Goal: find which of 11 crystals of space group Pmm2 that contain hafnium has a Debye temperature of 258.1 K, within 10.0 K. Candidates are calculated one at a time with PET-OMat-S in UPET 0.3.1.

Earlier calculations have already provided the mean nearest-neighbour distance of every candidate:

```
candidate,mean nearest-neighbour distance (Å)
LuZrHf2,3.1815
HfTiCuAs3,2.6459
Sc2HfNbAg4,2.9141
Hf3Ta5N8,2.2175
ErZrHf2,3.1894
Hf3V5N8,2.1017
Hf3Nb5N8,2.2318
HfTa2NbN4,2.2368
Zr3HfC2N2,2.2963
Zr2HfTiN4,2.2326
Hf3W5N8,2.1792
```

For crystals of space group Pmm2 that contain hafnium, earlier results link a larger mean nearest-neighbour distance mostly to a lower Debye temperature. The next candidate is chosen accordingly.

Run 1, HfTiCuAs3: 285.1 K.

The result is above the target, so the next candidate has a larger mean nearest-neighbour distance. LuZrHf2, at 3.1815 Å, gives 256.1 K.

At 256.1 K, LuZrHf2 meets the target after two runs.